Finding the share of Sn replaced by Pb that gives CoSn2 (I4/mcm) a set bulk modulus

We want the share of Sn replaced by Pb at which the bulk modulus of CoSn2 (I4/mcm) reaches 94.5 GPa, within 1.0 GPa. PBEsol calculations in the unnamed plane-wave code answer this. We can run the calculation only at 25, 50, 75 and 100 %.

At 50 % the calculation gives 101.7 GPa.

This is above the target. We do not yet know the direction, so a second run at 25 % follows. It yields 108.5 GPa.

Fit a straight line to the last two points. It predicts the target at about 76 %. At 75 %, the nearest setting, we obtain 94.8 GPa.

This meets the target of 94.5 GPa. The search ends.

Read the table from top to bottom to follow the runs as they happened.

| share replaced (%) | bulk modulus (GPa) |
|---|---|
| 50 | 101.7 |
| 25 | 108.5 |
| 75 | 94.8 |